Which of 12 crystals of three elements has an effective hole mass of 0.570 mₑ, within 0.030 mₑ, is determined by calculating the effective hole mass for one candidate at a time with PBE in VASP 6.6.1. Values of minimum direct gap from earlier calculations are available for all candidates. They are given below.

```
candidate  structure  minimum direct gap (eV)
Cd2TeS         P-4m2                    0.452
Ga3AsP2         P3m1                    0.940
SnPN3           Amm2                    1.360
Sb4Te3S3        C2/m                    0.327
TiPbS3          Amm2                    1.071
Cd5HgS6           Cm                    0.738
Cd2HgS3         P3m1                    0.354
RbAgBr2        P-3m1                    2.260
SiGe5N8        F-43m                    1.912
Si3Pb2C5          Cm                    1.095
Sc5Ga2N7        C2/m                    1.047
Al2SbP           R3m                    0.326
```

Earlier results for crystals of three elements show that those with a larger minimum direct gap mostly have a larger effective hole mass. For crystals of three elements, this is used to guide the choice.

1. A value of 0.141 mₑ is calculated for the first candidate, Cd2HgS3.
2. With the result too low, Si3Pb2C5 is calculated next, as its minimum direct gap of 1.095 eV is larger. The value obtained is 0.549 mₑ.

The target of 0.570 mₑ is met, so this is the crystal that was looked for.